For AlBAs2 (R3m), the aim is an elastic constant C12 of 39 GPa within 1 GPa, reached by varying the biaxial strain in the (0001) plane. The runs use PBEsol in Quantum ESPRESSO. Runs can be carried out at -0.8, 0, +0.8 and +1.6 %, and at no other setting.

The opening run is made at 0 % and gives 43 GPa. This value is too high, and a single run does not show which direction to take, so a second run is made at +1.6 %. It gives 36 GPa. A straight line through the last two runs reaches the target at about +0.91 %. The nearest available setting is +0.8 %, which gives 39 GPa. This meets the target: at +0.8 %, the value is 39 GPa. The search took three runs.